### Screening crystals that contain manganese for a target elastic constant C11

Using PET-OMat-S in UPET, we calculate the elastic constant C11 of 12 crystals that contain manganese one by one until we find an elastic constant C11 of 198 GPa within 9 GPa. Earlier calculations give the mean nearest-neighbour distance of each candidate, as listed in the table below.

```
candidate    structure  mean nearest-neighbour distance (Å)
Mn6GePb         P4/mmm                               2.5746
Mn3Fe13         P4/mmm                               2.4424
MnTe2            Fd-3m                               2.6924
MnHgTe2          P-4m2                               2.7736
Mn3PtRu2Sb3       P3m1                               2.6192
MnAl2Ag         P4/mmm                               2.6390
MnCo2Ni4Pd       P-4m2                               2.5149
BaMnO2            R-3m                               2.4574
ZrMn6Al3As3      P-6m2                               2.5592
MnFe2Ni3        P4/mmm                               2.5161
MnPd4           I4/mmm                               2.7128
TaMnP           P4/nmm                               2.4277
```

What we know from crystals that contain manganese is that a larger mean nearest-neighbour distance tends to come with a lower elastic constant C11. The choice of candidates follows from this. We start with ZrMn6Al3As3 and obtain 285 GPa. The value exceeds the target. Next is MnTe2, with a larger mean nearest-neighbour distance, namely 2.6924 Å. The calculation gives 31 GPa. The linear estimate through the last two points is a mean nearest-neighbour distance of about 2.6048 Å. We calculate Mn3PtRu2Sb3, whose mean nearest-neighbour distance of 2.6192 Å is closest, and get 136 GPa. Drawing a straight line through the last two results, we expect the target at a mean nearest-neighbour distance of roughly 2.5760 Å. We take Mn6GePb (2.5746 Å) and obtain 199 GPa. The search ends here, since this is the crystal we wanted.